Target: a mean nearest-neighbour distance of 2.4633 Å within 0.0005 Å for AlAs (zinc blende). Variable: biaxial strain in the (111) plane. Calculations: PBEsol, GPAW. Restriction: the setting is limited to -0.8, 0, +0.8 and +1.6 %.

Starting at -0.8 %: 2.4496 Å. Result so far: too low. Known relation: stretching a crystal usually moves its atoms apart. Next setting accordingly: 0 %. Value: 2.4616 Å.

Since the last step did not go far enough, the next run is further on, at +0.8 %. Result: 2.4630 Å. This is within the tolerance, and the search ends.

The following table gives every run above, in chronological order.

| strain (%) | mean nearest-neighbour distance (Å) |
|---|---|
| -0.8 | 2.4496 |
| 0 | 2.4616 |
| 0.8 | 2.4630 |